## Minimum direct gap of GaInO3 (C2/m) and the pressure required for a given value

The task is to find the pressure at which GaInO3 (C2/m) has a minimum direct gap of 3.778 eV, to within 0.020 eV. The answer is sought through GLLB-SC calculations in GPAW 26.7.0. The calculations start from structures relaxed beforehand with PBE. The available runs are limited to the settings 0, 2.5, 5 and 10 GPa.

The search begins at 5 GPa, which gives 3.891 eV.

With the value too high and only one run available, the direction is unknown, and a second run at 10 GPa returns 4.059 eV.

A linear estimate from the last two results places the target near 1.6 GPa. The closest setting that can be used is 2.5 GPa, which yields 3.777 eV.

This falls within the tolerance of the target, so the search ends.